# Adjusting strain along [010] under uniaxial stress to reach a target transverse strain in Ta2O5 (Cmmm)

For Ta2O5 (Cmmm), we look for the strain along [010] under uniaxial stress that gives a transverse strain of 0.195 % within 0.050 %. The transverse strain is calculated with SevenNet-0, using SevenNet. Runs can be done at -1.5, -0.75, +0.75 and +1.5 %, and at no other setting.

At +1.5 %, the first run gives -0.455 %. The next run uses -0.75 % and gives 0.221 %. This choice follows from two facts: the value so far is too low, and a crystal that is stretched in one direction usually shrinks across it. This is within the tolerance, so the search ends. Interpolated between the runs, the setting that gives exactly 0.195 % is about -0.663 %.